We look for a crystal with a lattice parameter a of 4.591 Å, within 0.060 Å, among 11 crystals with the rock-salt structure, calculating one candidate after another with revTPSS in VASP. The candidates and their known values of mean atomic mass are these:

```
candidate  mean atomic mass (u)
ScBi                      127.0
NaBr                       51.4
NiS                        45.4
GeTe                      100.1
MgSe                       51.6
SiC                        20.0
CaO                        28.0
LaP                        84.9
InP                        72.9
BAs                        42.9
CdSe                       95.7
```

Looking at earlier results for crystals with the rock-salt structure, a higher mean atomic mass generally comes with a larger lattice parameter a. This trend, limited to crystals with the rock-salt structure, shapes the search. The first candidate is GeTe, with a lattice parameter a of 5.940 Å. That is too high, so the next candidate should have a lower mean atomic mass: BAs, with 42.9 u. It gives 4.567 Å. That settles it: this is the crystal that meets the target of 4.591 Å.